A search through films with (100) faces for a given ionisation energy

This search covers 10 films with (100) faces. The goal is an ionisation energy of 5.458 eV, within 0.060 eV. Candidates are calculated one at a time with PBE+D3 in VASP 6.6.1. The atomic positions and cells had already been relaxed with PBE.

The band gap of each candidate was calculated earlier. The next table gives these values.

| candidate | crystal structure | film | band gap (eV) |
|---|---|---|---|
| GaCuS2(100) | Pmn2_1 | 7.5 Å | 1.23 |
| SrI2(100) | Pnma | 18.9 Å | 3.84 |
| Si2PbC3(100) | Imm2 | 9.8 Å | 0.20 |
| Al2InAs2P(100) | Imm2 | 8.2 Å | 1.24 |
| Na4AgCl5(100) | Immm | 8.0 Å | 2.53 |
| Mg2SnO4(100) | Pbam | 13.0 Å | 1.65 |
| Al2AsP(100) | P-4m2 | 6.0 Å | 0.37 |
| AlGaInAs3(100) | Imm2 | 8.3 Å | 1.04 |
| AlGa2P3(100) | Imm2 | 11.7 Å | 1.25 |
| SiO2(100) | P4_12_12 | 10.2 Å | 2.20 |

Among films with (100) faces, a larger band gap mostly goes with a higher ionisation energy. This is known from earlier results. It guides the choice of candidates.

We begin with Si2PbC3(100), which gives 5.031 eV. This is too low. So we pick a crystal with a larger band gap: AlGaInAs3(100), with 1.04 eV. It gives 4.985 eV. Here the rule of thumb does not hold. The result for AlGaInAs3(100) went the wrong way. The band gap is not the only thing that counts. We try further candidates. We are below the target. Next is SiO2(100), with a larger band gap of 2.20 eV. Its result is 7.148 eV. The last two results give a linear estimate. The target should lie at a band gap of about 1.29 eV. Among those left, AlGa2P3(100) is closest at 1.25 eV. It yields 5.463 eV. The result is close enough to the target. This crystal is the answer.